The target is a mean nearest-neighbour distance of 1.870 Å for BP (P-6m2), to within 0.004 Å. The setting varied is biaxial strain in the (0001) plane, and each run uses LDA in SIESTA 5.4.2. Of all possible settings, only -2, -1, 0, +1 and +2 % are covered by calculations.

Starting at 0 % yields 1.850 Å.

Given that stretching a crystal usually moves its atoms apart, and that the present result is too low, the search continues with +1 %. The value there is 1.868 Å. That result meets the target of 1.870 Å within the tolerance, so no further runs are needed.